Among 10 crystals that contain bismuth, we search for one with a mean nearest-neighbour distance of 2.944 Å, within 0.030 Å, calculating each candidate in turn with r2SCAN in VASP. Below, each candidate appears with its known mean atomic mass.

| candidate | mean atomic mass (u) |
|---|---|
| Li2AgBi (F-43m) | 83 |
| Al2BiAs (P-4m2) | 84 |
| Li7BiO6 (R3) | 25 |
| RbBi2 (cubic Laves) | 168 |
| BiSeI (Pnma) | 138 |
| Rb2AgBiF6 (Fm-3m) | 60 |
| Ca6Bi3Br2Cl (P31m) | 89 |
| Li2NbBiO6 (Fm-3m) | 41 |
| Ag4Bi (Ccce) | 128 |
| Ag9AuBi2 (Cmmm) | 132 |

In earlier results for crystals that contain bismuth, candidates whose mean atomic mass is higher mostly have a mean nearest-neighbour distance that is larger. This guides which one the search tries.

Li2NbBiO6 goes first, with a mean nearest-neighbour distance of 2.144 Å. That is too low, so we pick a crystal with a higher mean atomic mass: Ag9AuBi2, with 132 u. It gives 2.920 Å. The result meets the target of 2.944 Å, so this crystal is the answer.